At which share of Tl replaced by Cd does the density of states near the Fermi level of CaTl (CsCl type) reach 0.530 states/eV per atom, within 0.003 states/eV per atom? Calculations with PBEsol in Quantum ESPRESSO answer this. Runs can only be done at 0, 33.3, 66.7 and 100 %. Nothing in between is available.

The first run, at 0 %, gives 0.490 states/eV per atom. Run 1 was at an end of the available range. The value was too low. The search continues on the one remaining side. Setting 33.3 % gives 0.530 states/eV per atom. The target of 0.530 states/eV per atom is met within the tolerance, and the search finishes after two runs.